Biaxial strain in its plane as a means to set the work function of Nb2CO2 (single layer)

For Nb2CO2 (single layer), the work function is to reach 5.92 eV, within 0.01 eV. The biaxial strain in its plane needed for this is found with PBEsol calculations in CP2K. Runs are available only at -2, -1, 0, +1 and +2 %.

The first run, at 0 %, gives 5.96 eV. This is above the target. A second run, at -1 %, is needed to find the direction. It gives 6.00 eV.

A linear estimate from the last two runs puts the target near +1.0 %. The closest available setting is +1 %, which gives 5.92 eV. This lies close enough to the target of 5.92 eV. The search stops after three runs.